We look among 16 crystals that contain cobalt for a density of 13.65 g/cm³ within 0.20 g/cm³, calculating one candidate after another with LDA in the unnamed plane-wave code. Known mean atomic mass of each candidate:

| candidate | mean atomic mass (u) |
|---|---|
| Fe3Co4 (R-3m) | 58 |
| Sr3Fe2CoO6 (P4/mmm) | 44 |
| CoNiCuPt (Pmmm) | 94 |
| FeCoPdPtB4 (Pm) | 57 |
| Co3Pd2PtO6 (C2/m) | 57 |
| Al3Co (P4/mmm) | 35 |
| FeCo2Ni (P4/mmm) | 58 |
| V4Co7Ge6 (Im-3m) | 62 |
| CoNiCu2 (P4mm) | 61 |
| LaMnCoGe (R3m) | 81 |
| FeCoPd2B4 (Pm) | 46 |
| Mn2FeCoB4 (Pm) | 33 |
| Fe5Co4Pt (P4/mmm) | 71 |
| Mn4Co3Ni (P4/mmm) | 57 |
| CaCo2O4 (Pnma) | 32 |
| ZnCo6GeC2 (P4/mmm) | 52 |

For crystals that contain cobalt, earlier results link a higher mean atomic mass mostly to a higher density. The next candidate is picked accordingly. The first candidate is FeCo2Ni, with a density of 9.50 g/cm³. Too low. Next is CoNiCuPt, whose mean atomic mass is higher (94 u). Result: 13.51 g/cm³. This matches 13.65 g/cm³ within the tolerance, so this crystal is the one looked for.